### Finding the strain along [010] under uniaxial stress that gives Fe2CoNi4Pd (C2/m) a chosen transverse strain

This search asks which strain along [010] under uniaxial stress gives Fe2CoNi4Pd (C2/m) a transverse strain of -0.3 %, with a tolerance of 0.1 %. The answer comes from a series of calculations with EAM in LAMMPS 22 Jul 2025. Only -1.5, -0.75, +0.75 and +1.5 % are available as settings for the runs, and any answer must be chosen from among them.

We begin with a first run at -0.75 %, which gives 0.3 %. Since the result so far is too high and since a crystal that is stretched in one direction usually shrinks across it, the sensible next step is +1.5 %. Running it gives -0.6 %. A straight line through the last two runs reaches the target at about +0.75 %. The nearest setting available is +0.75 %, and it gives -0.3 %. That result is close enough to the target, -0.3 %, and the search ends after three runs.